# Tuning the lattice parameter c of InB3As2N2 (R3m) by pressure

Which pressure gives InB3As2N2 (R3m) a lattice parameter c of 31.539 Å, within 0.050 Å? This is determined with GFN1-xTB in tblite 0.8.0. The settings open to calculation are 0, 4, 8, 12 and 16 GPa, and no others.

The first run, at 12 GPa, gives 31.689 Å. So far the result is too high, and because pressure usually shortens the lattice parameters, the search moves to 16 GPa: 31.543 Å. This is within the tolerance. The search is complete after two runs.